Which of 8 crystals of space group Cm has a longitudinal speed of sound of 4.71 km/s, within 0.10 km/s? The longitudinal speed of sound is calculated with PBEsol in the unnamed code for one candidate at a time. For each candidate, earlier calculations give the mean nearest-neighbour distance shown in the table.

| candidate | mean nearest-neighbour distance (Å) |
|---|---|
| AlInBP3 | 2.1429 |
| Mg2ZnHgTe3S | 2.5173 |
| ScAl2InO6 | 1.9199 |
| AlInBSb3 | 2.4380 |
| Si8SnC3 | 1.9393 |
| AlInBAs3 | 2.2406 |
| Al2B4Sb2AsP3 | 2.1171 |
| ZrHf3Si8 | 2.5536 |

Earlier results for crystals of space group Cm show that those with a larger mean nearest-neighbour distance mostly have a lower longitudinal speed of sound, which guides the choice among these candidates.

First comes Si8SnC3, with a longitudinal speed of sound of 8.45 km/s. With the result above the target, Mg2ZnHgTe3S is chosen for its larger mean nearest-neighbour distance of 2.5173 Å. It gives 3.55 km/s. Linear estimation from the last two results suggests a mean nearest-neighbour distance of about 2.3805 Å. Nearest among those left is AlInBSb3, with 2.4380 Å, which gives 4.36 km/s. Too low a result calls for a smaller mean nearest-neighbour distance, and AlInBAs3, with 2.2406 Å, gives 5.25 km/s. The search ends here without a suitable crystal. Its guiding rule, applied to the results obtained so far, points to a mean nearest-neighbour distance between 2.2406 Å and 2.4380 Å, yet no remaining candidate lies in this interval. Closest was AlInBSb3, with 4.36 km/s.